The target is a shear modulus of 126 GPa for YB2 (P6/mmm), with a tolerance of 1 GPa. The setting varied is the share of Y replaced by Mg. Each run uses PET-OMAD-S in UPET 0.3.1. The set of possible settings was limited to 0, 33.3, 66.7 and 100 %.

A first calculation at 100 % returns 122 GPa.

Since the first setting lies at one end of the range, a result that is too low leaves only one side open. The search moves to 66.7 %. This run gives 126 GPa. The result is within the tolerance. No further runs are needed.